For MgS (rock salt), the maximum zone-centre vibration frequency depends on the share of S replaced by Se. We look for the setting that gives 353.5 cm⁻¹, within 2.0 cm⁻¹, using PBEsol in VASP. The available settings are limited to 0, 62.5, 75 and 100 %. Other settings cannot be computed.

At 0 %, the starting point, the value comes out as 363.6 cm⁻¹.

The first setting tried was the outermost one available. The value it produced was too high. Only one direction is left open. The next run uses 62.5 % and returns 354.4 cm⁻¹. This meets the target of 353.5 cm⁻¹ within the tolerance. The search took two runs.